**How the transverse strain of GaIn3Se4 (I-42m) responds to strain along [001] under uniaxial stress**

We seek the strain along [001] under uniaxial stress for which the transverse strain of GaIn3Se4 (I-42m) equals 0.18 % within 0.04 %. The calculations are done with r2SCAN using VASP. The set of possible settings was limited to -1.5, -0.75, +0.75 and +1.5 %.

We begin at +1.5 %. The result is -0.41 %. The result so far is too low. It is known that a crystal that is stretched in one direction usually shrinks across it. The next run therefore uses -0.75 %. It gives 0.19 %. The result is within the tolerance. No further runs are needed. An interpolation between the runs places an exact value of 0.18 % near -0.712 %.